Calculations with PBEsol, performed in Quantum ESPRESSO, are used to determine the pressure at which the band gap of SnO2 (rutile) equals 1.147 eV to within 0.020 eV. Calculations are available only at the following settings: 0, 1.5, 3 and 6 GPa.

The search begins at 0 GPa, where the result is 0.837 eV. The first run lay at the limit of the available settings, and its value is too low. Of the settings left, 1.5 GPa is taken next. The result is 0.916 eV. The last two results, joined by a straight line, point to about 5.9 GPa. Calculation at the nearest available setting, 6 GPa, returns 1.146 eV. The target of 1.147 eV is thereby met within the tolerance, and the search stops here.